We sought the biaxial strain in the (001) plane at which the minimum direct gap of Mg2Zn2TeSeS2 (P1) reached 1.733 eV to within 0.020 eV, using PBE calculations in SIESTA. Runs were possible only at -3, -2, -1 and 0 %.

Starting at 0 %, we obtained 1.601 eV.

Because the first run, at an extreme setting, already gave a value that was too low, the search could only move in one direction. -2 % came next and gave 1.841 eV.

A straight line through the last two runs reached the target at about -1.1 %. The nearest available setting was -1 %, which gave 1.729 eV.

This was within the tolerance, and the search ended after three runs.